Aim: find the pressure at which WC (WC type) has a basal-plane product of resistivity and mean free path of 26.347 ×10⁻¹⁶ Ω m², within 0.070 ×10⁻¹⁶ Ω m², using r2SCAN in the unnamed plane-wave code. Runs are possible only at 0, 2.5, 5 and 7.5 GPa.

The search starts at 0 GPa, which gives 26.762 ×10⁻¹⁶ Ω m². Because the first run already sits at the end of the available range and its result is too high, the search continues on the one remaining side with 2.5 GPa, which yields 26.530 ×10⁻¹⁶ Ω m². A straight line through the two latest runs hits the target at about 4.5 GPa. At 5 GPa, the nearest available setting, the result is 26.200 ×10⁻¹⁶ Ω m². The search ends without a match. Of 2.5 GPa and 5 GPa, whose results enclose the target 26.347 ×10⁻¹⁶ Ω m², 5 GPa is closer with 26.200 ×10⁻¹⁶ Ω m², but still outside tolerance. A linear estimate places the target at about 3.9 GPa.